Among 11 crystals of space group P3m1, we look for one with a maximum zone-centre phonon frequency without LO shift of 720.7 cm⁻¹, within 20.0 cm⁻¹. We calculate candidates one by one with LDA in the unnamed code. The table lists the bulk modulus of every candidate, taken from earlier calculations.

| candidate | bulk modulus (GPa) |
|---|---|
| Mg6TeSe3S2 | 51 |
| ZrPI | 34 |
| Cd6TeSe3S2 | 58 |
| ZnCdO2 | 130 |
| Hg6TeSe3S2 | 57 |
| Zn6TeSe3S2 | 71 |
| ZrPCl | 34 |
| TiSiC2 | 200 |
| MgZnO2 | 144 |
| InAlN2 | 172 |
| Mg2ZnCdO4 | 130 |

Among crystals of space group P3m1, a higher bulk modulus mostly goes with a higher maximum zone-centre phonon frequency without LO shift, according to earlier results. This guides our next pick. We begin the search with Hg6TeSe3S2 and obtain 260.2 cm⁻¹. That is too low, so we turn to a crystal with a higher bulk modulus: TiSiC2, with 200 GPa. It gives 836.7 cm⁻¹. A straight line through the last two results puts the target at a bulk modulus of about 171 GPa. Of the candidates left, InAlN2 comes nearest (172 GPa), and it gives 722.2 cm⁻¹. So this is the crystal we want. The search takes three runs in total.